Among 11 crystals that contain tantalum, we seek one whose formation energy equals -0.6553 eV/atom within 0.0900 eV/atom, evaluating the candidates one after another with PBEsol in the unnamed code. Values of the volume per atom from earlier calculations are available for all candidates and appear in the table that follows.

<table>
<tr><th>candidate</th><th>volume per atom (Å³)</th></tr>
<tr><td>Ta5Sb2As2 (C2/m)</td><td>19.013</td></tr>
<tr><td>La3Ta2N3O4 (I-4m2)</td><td>13.885</td></tr>
<tr><td>YTiTa2O8 (C2)</td><td>11.219</td></tr>
<tr><td>TiTaAl5W (P4/mmm)</td><td>15.634</td></tr>
<tr><td>Ta2SiGe (Pmm2)</td><td>16.067</td></tr>
<tr><td>TaRhWMo (F-43m)</td><td>15.526</td></tr>
<tr><td>Hf2TiTaN2 (Amm2)</td><td>13.834</td></tr>
<tr><td>Ba2TaRuO6 (P4/mmm)</td><td>13.097</td></tr>
<tr><td>Ta5VN6 (Cm)</td><td>10.877</td></tr>
<tr><td>TaW2Mo2C5 (P3m1)</td><td>10.422</td></tr>
<tr><td>TiTaNbRu3 (P4mm)</td><td>15.059</td></tr>
</table>

Since earlier results for crystals that contain tantalum show a larger volume per atom mostly accompanying a higher formation energy, the search among them relied on this tendency. We begin with YTiTa2O8, which gives -3.0457 eV/atom. Since the result lies below the target, we turn to a crystal with a larger volume per atom, namely TiTaAl5W (15.634 Å³), which yields -0.2176 eV/atom. A linear estimate from the last two results places the target near a volume per atom of 14.951 Å³, so we take TiTaNbRu3, the closest remaining candidate at 15.059 Å³, which yields -0.4206 eV/atom. The straight line through the last two points reaches the target at a volume per atom near 14.394 Å³, and La3Ta2N3O4, whose volume per atom of 13.885 Å³ is closest among those left, yields -2.3990 eV/atom. Taken together, the results so far and the rule that guided the search place the wanted crystal at a volume per atom between 13.885 Å³ and 15.059 Å³, yet none of the candidates still untried falls in that interval. The closest result came from TiTaNbRu3, at -0.4206 eV/atom, and the search ends here after four runs.